Calculations with r2SCAN+D3(BJ) in the unnamed code are used to find out at which strain along [100] under uniaxial stress the uniaxial stress of ZrS3 (P2_1/m) equals 1.80 GPa, to within 0.20 GPa. Runs are available only at the following settings: -2, -1, +1 and +2 %.

At +1 %, the first calculation gives 1.01 GPa. A result that is too low can be corrected with a known relation, namely that more stretching needs more tensile stress. Following it, the search continues at +2 %, which gives 1.90 GPa.

That is close enough to the target of 1.80 GPa, and the search stops after two runs. An interpolation between the runs puts the point of exactly 1.80 GPa at about +1.89 %.